## Selecting a crystal from crystals of space group Pm by its formation energy

Which of 14 crystals of space group Pm has a formation energy of −1.667 eV/atom, within 0.030 eV/atom? I calculate the formation energy with PBE+D3(BJ) in GPAW 26.7.0, one candidate at a time. Earlier calculations provide the mean nearest-neighbour distance for all candidates, as follows.

\begin{tabular}{lr}
\hline
candidate & mean nearest-neighbour distance (Å) \\
\hline
W4Te3S5 & 2.49 \\
W2Mo2Te3Se4S & 2.54 \\
In8Te2Se3S3 & 2.61 \\
Ga2In6Te3Se5 & 2.64 \\
Mo4Se7S & 2.49 \\
ZrSn3Se5S3 & 2.62 \\
HfMoS4 & 2.44 \\
W3MoTe3Se4S & 2.55 \\
Hf2Ti2Br3N4Cl & 2.23 \\
TiPtTe3S & 2.55 \\
TaGaSe2S2 & 2.44 \\
Bi4Te5Se & 3.04 \\
HfSnP2I2 & 2.69 \\
Bi2TeSeS & 2.89 \\
\hline
\end{tabular}

Among crystals of space group Pm, a larger mean nearest-neighbour distance has mostly gone with a higher formation energy in earlier results, and this guides my choice.

For Bi4Te5Se, the first candidate, the formation energy comes out as −0.243 eV/atom. That is too high, so I take a crystal with a smaller mean nearest-neighbour distance next: Hf2Ti2Br3N4Cl, whose mean nearest-neighbour distance is 2.23 Å. It gives −1.661 eV/atom. The search ends with Hf2Ti2Br3N4Cl, which gives −1.661 eV/atom. I needed two runs.